For SiGe (wurtzite), the thickness of a hydrogen-capped film with (11-20) faces giving a band gap of 1.43 eV within 0.09 eV is located with PBEsol calculations in GPAW with local orbitals. All crystal structures were relaxed beforehand with r2SCAN. Calculations are available only at 3.9, 5.9, 7.8 and 9.8 Å.

Starting at 5.9 Å, the result is 2.24 eV. This is too high, and one run does not show which way to go, so a second run is made at 9.8 Å. It gives 1.38 eV. This lies within tolerance, so the search stops after two runs.